Transverse speed of sound of ZnTe (zinc blende) as a function of share of Te replaced by S

The share of Te replaced by S required for ZnTe (zinc blende) to have a transverse speed of sound of 2.36 km/s, within a tolerance of 0.04 km/s, is found through a series of PET-OMAD-S calculations in UPET. Calculations are available only at the settings 0, 25, 50, 75 and 100 %.

Starting at 100 %, the calculation returns 2.81 km/s. The value from the first run, made at the end of the available range, is too high. The search accordingly moves to the settings that remain on one side, beginning with 50 %, which gives 2.37 km/s. This satisfies the tolerance, which concludes the search.